# Targeting a prescribed mean nearest-neighbour distance of Lu (hcp) via the thickness of a film with (11-20) faces

Objective: the thickness of a film with (11-20) faces at which Lu (hcp) has a mean nearest-neighbour distance of 3.334 Å, to within 0.001 Å. Method: r2SCAN as implemented in VASP. Calculations are available only at the following settings: 5.2, 6.9, 8.6 and 10.4 Å.

The search starts at 6.9 Å, giving 3.316 Å.

Since the value is too low and its dependence on the setting is unknown, a second point at 8.6 Å is calculated: 3.332 Å.

Since the previous step was too small, the next setting is 10.4 Å, with 3.334 Å.

This agrees with the target within the tolerance. The search ends after three runs.

All runs described above are listed below in the order performed.

```
thickness (Å),mean nearest-neighbour distance (Å)
6.9,3.316
8.6,3.332
10.4,3.334
```